### Screening crystals that contain tin by minimum direct gap

This search asks which of 11 crystals that contain tin has a minimum direct gap of 0.83 eV, within 0.03 eV. We calculate the minimum direct gap with PBE in PySCF 2.15.1, one candidate at a time. The crystal structures come from an earlier relaxation with PBE+D3(BJ).

We already know the mean atomic mass of every candidate, as the following table shows.

| candidate | mean atomic mass (u) |
|---|---|
| HfSnSe3S (P3m1) | 94.4 |
| SnSeS (P6_3mc) | 76.6 |
| SnSeS (P3m1) | 76.6 |
| ZrSn3SeS7 (P3m1) | 62.6 |
| ZrHfSn3Se5S5 (P3m1) | 78.7 |
| GeSn3SeS7 (P3m1) | 61.0 |
| HfSn3SeS7 (P3m1) | 69.8 |
| PtSnS4 (P2/m) | 73.7 |
| HfGeSn3Se5S5 (P3m1) | 77.5 |
| MoSnTeO8 (P3m1) | 42.8 |
| SnS2 (P6_3mc) | 60.9 |

The search draws on a trend from earlier results: crystals that contain tin with a higher mean atomic mass mostly have a smaller minimum direct gap. The first candidate is HfSn3SeS7, with a minimum direct gap of 1.13 eV. Since the value is too high, we move to a higher mean atomic mass and calculate ZrHfSn3Se5S5 (78.7 u), which yields 0.84 eV. The result falls within the tolerance of the target, so this crystal is the one sought, found after two runs.